Target: a minimum direct gap of 2.170 eV, within 0.100 eV. Candidates: 10 crystals that contain aluminium. Method: RPBE in PySCF 2.15.1, one crystal per run. Before these calculations, all structures had been relaxed with PBEsol. The candidates and their known mean atomic mass are listed below.

| candidate | mean atomic mass (u) |
|---|---|
| InAlSb2 (P3m1) | 96 |
| AlBN2 (P3m1) | 16 |
| AlIn2Sb3 (Cc) | 104 |
| AlAgO2 (P6_3/mmc) | 42 |
| Al3As2P (P3m1) | 44 |
| AlSb (zinc blende) | 74 |
| AlGaO3 (Cm) | 29 |
| AlBiO3 (R3c) | 57 |
| AlGaInN3 (P3m1) | 42 |
| AlInAsP (R3m) | 62 |

In earlier results for crystals that contain aluminium, candidates with a higher mean atomic mass mostly showed a smaller minimum direct gap. That trend guides the selection here.

First up is AlIn2Sb3, with a calculated minimum direct gap of 0.356 eV. To bring the value up toward the target, we try a lower mean atomic mass. AlSb, at 74 u, gives 1.604 eV. The last two results, joined by a straight line, indicate a mean atomic mass of about 60 u. The next candidate is therefore AlInAsP, whose mean atomic mass of 62 u is closest, and the calculation gives 0.857 eV. With AlInAsP, the value moved further from the target, which the rule of thumb did not predict. Mean atomic mass alone is not enough, so we keep searching. To bring the value up toward the target, we try a lower mean atomic mass. AlAgO2, at 42 u, gives 2.735 eV. According to a straight line through the two most recent results, the target corresponds to a mean atomic mass of about 48 u. The candidate closest to this value is Al3As2P, with 44 u, and it produces 2.214 eV. That meets the requirement, and this crystal is the one the search was after. The search took five runs.